The question here is the biaxial strain in the (0001) plane at which AlN (wurtzite) attains a minimum direct gap of 5.32 eV, within 0.03 eV, and it is answered by calculations with G0W0@PBE in ABINIT. All structures had first been relaxed with PBE. Runs could be performed at -1.5, -0.75, 0, +0.75 and +1.5 % and at no other settings.

To begin with, a run at 0 % gives 5.50 eV.

This is too high, and one run does not show which way to go, so a second run is made at -1.5 %. It gives 5.84 eV.

Drawing a straight line through the last two results puts the target near +0.79 %, so the next run is at +0.75 %, the closest setting available. It gives 5.33 eV.

That result is within the tolerance, and no further runs were needed.

For reference, the following table gathers every run described above in the sequence in which it was made.

| strain (%) | minimum direct gap (eV) |
|---|---|
| 0 | 5.50 |
| -1.5 | 5.84 |
| 0.75 | 5.33 |